How the pressure can be chosen to give Ba2TiSnO6 (P4/mmm) a required volume per atom

Here the aim is to adjust the pressure until the volume per atom of Ba2TiSnO6 (P4/mmm) comes within 0.03 Å³ of 12.93 Å³. Each run is a calculation with PBEsol in VASP 6.6.1. The calculations can be carried out only at the following settings: 0, 2, 4 and 6 GPa.

We begin at 0 GPa and obtain 13.29 Å³.

The current value is too high. From physics we expect the following: pressure lowers the volume per atom. Following this, we continue with 2 GPa and obtain 13.13 Å³.

The last two runs define a straight line, which crosses the target at approximately 4.5 GPa. At the nearest available setting, 4 GPa, we obtain 12.99 Å³.

The change went the right way but fell short. A further step, to 6 GPa, yields 12.85 Å³.

The search ends without a setting that meets the tolerance. The target of 12.93 Å³ lies between the results for 4 GPa and 6 GPa, which are neighbouring settings, but neither result is close enough. The closer of the two is 4 GPa, with 12.99 Å³. A straight line between the two results reaches the target at about 4.9 GPa.